To find which of 11 films with (010) faces that contain germanium has a work function of 4.700 eV within 0.040 eV, candidates are calculated singly with PBE in Quantum ESPRESSO 7.5.

Earlier calculations give the mean nearest-neighbour distance for every candidate, as listed below.

| candidate | crystal structure | film | mean nearest-neighbour distance (Å) |
|---|---|---|---|
| Ti2SiGe(010) | C2/m | 5.5 Å | 2.6395 |
| NiPtSiGe(010) | P2_1/m | 7.1 Å | 2.3217 |
| NiPdGe2(010) | P2_1/m | 5.3 Å | 2.3721 |
| W3SiGe5(010) | Fmm2 | 7.1 Å | 2.5686 |
| RbRu2Ge2(010) | Fddd | 10.6 Å | 2.5884 |
| WMoSi2Ge2(010) | Cmmm | 4.0 Å | 2.5623 |
| SrZrAl2Ge2(010) | Imm2 | 6.4 Å | 2.6611 |
| ZrGe(010) | Pnma | 5.9 Å | 2.6491 |
| PdW2Si2Ge(010) | – | 8 Å, Pd at the surface | 2.6156 |
| TiTaSiGe(010) | Cm | 7.1 Å | 2.5166 |
| MoSiGe(010) | P2_1/m | 5.1 Å | 2.5165 |

For films with (010) faces that contain germanium, earlier results link the mean nearest-neighbour distance to the work function: where the mean nearest-neighbour distance is larger, the work function is mostly smaller. The choice of candidates follows this.

A first calculation for RbRu2Ge2(010) yields 3.563 eV.

The target lies above this value, so NiPtSiGe(010), at a smaller mean nearest-neighbour distance of 2.3217 Å, is calculated next: 4.694 eV.

This crystal satisfies the target, and no further candidates are needed.